# Picking a crystal with a set bulk modulus from crystals that contain boron

Which of these 12 crystals that contain boron has a bulk modulus of 301.9 GPa, give or take 8.0 GPa? One candidate at a time, r2SCAN calculations in the unnamed plane-wave code answer that. For each candidate, the formation energy is available from earlier calculations:

\begin{tabular}{lrr}
\hline
candidate & structure & formation energy (eV/atom) \\
\hline
TaBO4 & I4\_1/amd & -2.930 \\
Al2GaInB2Sb6 & C2 & 0.116 \\
LuB2 & P6/mmm & -0.778 \\
AlB2SbAsP & Cm & -0.013 \\
HfTiB2 & P4/mmm & -0.380 \\
NbB2 & P6/mmm & -0.756 \\
YB2 & P6/mmm & -0.642 \\
YB2C2 & P4/mbm & -0.589 \\
AlGaBAs3 & P3m1 & -0.198 \\
YB6 & Pm-3m & -0.469 \\
Al2B4Sb2As3P & Cm & -0.009 \\
GaBP2 & R3m & -0.231 \\
\hline
\end{tabular}

Among crystals that contain boron, a higher formation energy mostly goes with a lower bulk modulus, at least in earlier results. That is a useful guide here.

A first run on YB2 yields 167.1 GPa. The value falls short, so the choice falls on TaBO4, which has a lower formation energy of −2.930 eV/atom. It gives 299.4 GPa. It falls within the tolerance, so the crystal has been found.